# The in-plane stress of Ni3Au3Sn2 (R-3m) as we varied the biaxial strain in the (11-20) plane

What we set out to find was the biaxial strain in the (11-20) plane that brought the in-plane stress of Ni3Au3Sn2 (R-3m) to −1.4 GPa within 0.1 GPa, using r2SCAN calculations in the unnamed code. Only the settings -1.5, -0.75, +0.75 and +1.5 % are admissible for the calculations.

We started at +0.75 % and got 0.4 GPa. Since more stretching needs more tensile stress, and our value was too high, we went to −1.5 % next. It came out at −1.4 GPa. So we had hit the target within the tolerance and stopped.